**Target formation energy: candidates from crystals of four elements**

Aim: find among 12 crystals of four elements one whose formation energy is -0.78 eV/atom, within 0.09 eV/atom. Candidates are run one by one with PBEsol in Quantum ESPRESSO 7.5. The mean nearest-neighbour distance of each candidate is known from earlier calculations:

```
candidate   structure  mean nearest-neighbour distance (Å)
HfTiMo2Si4         Pm                                2.531
Zr5HfC3N3          Cm                                2.281
AlInCu2O4        R-3m                                1.891
ZrTi2Pb3O9         Pm                                2.019
TiSi2SnO8        Pmmm                                1.847
BaSrHgAs2        P3m1                                2.985
K2TaNbO6           Cm                                2.104
KGaSeO           Pmm2                                2.213
AlInSbAs3        Imm2                                2.581
SnPb4Se3S2       R-3m                                2.972
Cr2AlCuTe6         R3                                2.676
CaMgCo4S8       F-43m                                2.288
```

As a guide: in earlier results for crystals of four elements, a larger mean nearest-neighbour distance usually came with a higher formation energy. The calculation for AlInCu2O4, the first candidate, gives -1.55 eV/atom. Below target, hence a candidate with a larger mean nearest-neighbour distance: KGaSeO, with 2.213 Å, giving -1.15 eV/atom. Linear estimate from the last two results: a mean nearest-neighbour distance of about 2.511 Å. The closest remaining candidate is HfTiMo2Si4, at 2.531 Å, which gives -0.60 eV/atom. Since that is too high, CaMgCo4S8 is run next for its smaller mean nearest-neighbour distance (2.288 Å). It gives -0.74 eV/atom. That matches the target of -0.78 eV/atom. Search closed after four runs.